Matching a wanted degree of spin polarisation near the Fermi level within crystals that contain nickel

The task is to find a degree of spin polarisation near the Fermi level of 66 %, within 3 %, among 11 crystals that contain nickel. Candidates are calculated one at a time using PBEsol in CP2K. The table lists the volume per atom for each candidate, taken from earlier calculations.

```
candidate              volume per atom (Å³)
Mn2CoNi (P4/mmm)                       11.7
MnNi (P4/mmm)                          12.0
MnNi3 (Cu3Au type)                     10.9
CoNiSi (half-Heusler)                  12.5
MnNiSb (half-Heusler)                  16.9
VNiAs (half-Heusler)                   14.4
FeNi (R-3m)                            10.9
Al5CoNi3Cu (P4mm)                      12.0
GaNi3 (Cu3Au type)                     11.0
MnCo2NiB4 (Pm)                          7.7
MnFe2Ni2Pd (Cm)                        12.1
```

The choice is guided by earlier results for crystals that contain nickel: where the volume per atom is larger, the degree of spin polarisation near the Fermi level is mostly higher as well.

First, MnNi: the result is 58 %.

To raise the value, the next candidate has a larger volume per atom. This is MnFe2Ni2Pd at 12.1 Å³, giving 45 %.

Contrary to the rule of thumb, the result for MnFe2Ni2Pd is further from the target. So the volume per atom does not fully determine the outcome. The search goes on. To raise the value, the next candidate has a larger volume per atom. This is VNiAs at 14.4 Å³, giving 78 %.

A linear estimate from the last two results gives a volume per atom of about 13.6 Å³. The closest remaining candidate is CoNiSi, at 12.5 Å³, which yields 66 %.

The target is met by CoNiSi, at 66 %.